Finding the biaxial strain in the (001) plane that gives TaCrO4 (Cmmm) a target minimum optical phonon frequency

For TaCrO4 (Cmmm), we search for the biaxial strain in the (001) plane that gives a minimum optical phonon frequency of 66 cm⁻¹ within 1 cm⁻¹, using MACE-MPA-0 in MACE 0.3.16. A run is possible at -3, -2, -1 and 0 %, and at no setting in between or beyond.

The search begins at -3 %, which gives 45 cm⁻¹. A value that is too low at the outermost setting leaves only one direction open. The search therefore tries -2 % next and obtains 57 cm⁻¹. The last two runs, joined by a straight line, point to about -1.2 %. The closest available setting, -1 %, gives 66 cm⁻¹. The target, 66 cm⁻¹, is reached within the tolerance, and the search stops.